Out of 13 crystals that contain nitrogen, we look for a crystal whose minimum optical phonon frequency comes to 129.45 cm⁻¹, allowing 6.00 cm⁻¹. Its minimum optical phonon frequency is computed candidate by candidate with LDA in GPAW 26.7.0.

From earlier calculations, we know the volume per atom of each candidate. The values are collected in the table below.

```json
[
  {"candidate": "ZnSiN2 (R3m)", "volume per atom (Å³)": 10.14},
  {"candidate": "GaBN2 (P3m1)", "volume per atom (Å³)": 8.60},
  {"candidate": "Ge3N4 (P6_3/m)", "volume per atom (Å³)": 12.27},
  {"candidate": "Li3N (ReO3 type)", "volume per atom (Å³)": 14.04},
  {"candidate": "InBN2 (P3m1)", "volume per atom (Å³)": 10.04},
  {"candidate": "Al2PN (P3m1)", "volume per atom (Å³)": 14.65},
  {"candidate": "B2PN (Amm2)", "volume per atom (Å³)": 11.79},
  {"candidate": "ScAlGaN3 (P3m1)", "volume per atom (Å³)": 9.44},
  {"candidate": "SrZrN2 (R-3m)", "volume per atom (Å³)": 13.88},
  {"candidate": "AlGa2P2N (I-4m2)", "volume per atom (Å³)": 16.81},
  {"candidate": "SrHfN2 (R-3m)", "volume per atom (Å³)": 13.67},
  {"candidate": "Sn3N4 (P6_3/m)", "volume per atom (Å³)": 15.99},
  {"candidate": "InB3N4 (P-43m)", "volume per atom (Å³)": 7.77}
]
```

Earlier results for crystals that contain nitrogen show that those with a larger volume per atom mostly have a lower minimum optical phonon frequency. This trend guides the choice of which candidate to try next.

The search begins with AlGa2P2N, which yields 107.56 cm⁻¹. Being below the target, the result points toward a smaller volume per atom, so we calculate Sn3N4 (15.99 Å³) and find 58.95 cm⁻¹. Sn3N4 brings the value further from the target, contrary to the guide. The volume per atom is therefore not all that counts, and the search continues. Since the value lies below the target, we turn to a crystal with a smaller volume per atom, namely SrHfN2 with 13.67 Å³, and obtain 104.59 cm⁻¹. From the last two points, a straight line reaches the target at a volume per atom of about 12.41 Å³. We therefore calculate Ge3N4, whose volume per atom of 12.27 Å³ is closest, and obtain 106.25 cm⁻¹. The result falls short of the target. We therefore choose B2PN, with its smaller volume per atom of 11.79 Å³, and the calculation gives 127.68 cm⁻¹. This crystal is therefore the one the search was looking for.